Which of 12 crystals that contain zinc has a band gap of 1.164 eV, within 0.050 eV? Candidates are calculated one by one, using PBEsol in Quantum ESPRESSO 7.5. The crystal structures were relaxed beforehand with PBE. The mean atomic mass of each candidate is already known and is listed below.

| candidate | structure | mean atomic mass (u) |
|---|---|---|
| Zn3Cd5SeS7 | R3m | 66 |
| MgZn2TeS2 | Imm2 | 58 |
| Zn2CoAg | P4/mmm | 74 |
| Zn2Ag3 | R-3m | 91 |
| TiZnCO | R3m | 35 |
| Mg3ZnO4 | R-3m | 25 |
| Mg2Zn2Te3Se | Pmm2 | 80 |
| Zn5CdSe3S3 | P3m1 | 64 |
| TaZn2 | P6_3/mmc | 104 |
| ZnCd3Te2S2 | Pm | 90 |
| ZnIn2O4 | spinel | 51 |
| Mg2Zn3CdO6 | P3m1 | 38 |

For crystals that contain zinc, previous results indicate that the band gap is mostly smaller where the mean atomic mass is higher. The choice of the next candidate follows this trend. First candidate: Mg3ZnO4, giving a band gap of 3.074 eV. The value exceeds the target. We therefore moved to Zn2CoAg, whose mean atomic mass is higher at 74 u, and obtained 0.000 eV. From the last two results, a linear estimate puts the target at a mean atomic mass of roughly 55 u. Among those left, MgZn2TeS2 is nearest with 58 u. It yielded 0.935 eV. The straight line through the two latest results meets the target at a mean atomic mass of about 54 u. Among the remaining crystals ZnIn2O4, with 51 u, is closest, and its result is 1.085 eV. The last two results, joined by a straight line, point to a mean atomic mass of about 47 u. Mg2Zn3CdO6, with 38 u, is the closest remaining candidate and gives 1.142 eV. That identifies the crystal sought. The search is complete after five runs.